This entry tracks a search for the biaxial strain in the (0001) plane that brings the Fermi velocity of InHg (R-3m) to 12.07 ×10⁵ m/s, within 0.01 ×10⁵ m/s, using PBE calculations in Quantum ESPRESSO. Bear in mind that we can only look at -2.25, -1.5, -0.75 and 0 %, since those are the settings for which runs can be done here.

The search begins at -0.75 %, which gives 12.01 ×10⁵ m/s.
Too low so far, and one point is not enough to choose a direction. The second run, at 0 %, gives 11.88 ×10⁵ m/s.
The last step went the wrong way, so the next run is at -1.5 %, on the other side. It gives 12.07 ×10⁵ m/s.
This is within the tolerance of the target, so the search stops here after three runs.